At which share of Ta replaced by Nb does TaS2 (R3m) have a lattice parameter c of 18.2512 Å, within 0.0020 Å? This is determined with rev-vdW-DF2 calculations in Quantum ESPRESSO 7.5. The available settings are limited to 0, 25, 50, 75 and 100 %. No other values can be run.

A first calculation at 75 % yields 18.1684 Å.

The first value was too low. A run at 100 %, made to find the direction, gives 18.1247 Å.

A straight line through the last two runs reaches the target near 28 %. The nearest available setting, 25 %, gives 18.2462 Å.

Continuing in the same direction to 0 % gives 18.2504 Å.

With this result inside the tolerance, the search ends. It took four runs.

All runs are collected in the following table in the order of execution.

| share replaced (%) | c (Å) |
|---|---|
| 75 | 18.1684 |
| 100 | 18.1247 |
| 25 | 18.2462 |
| 0 | 18.2504 |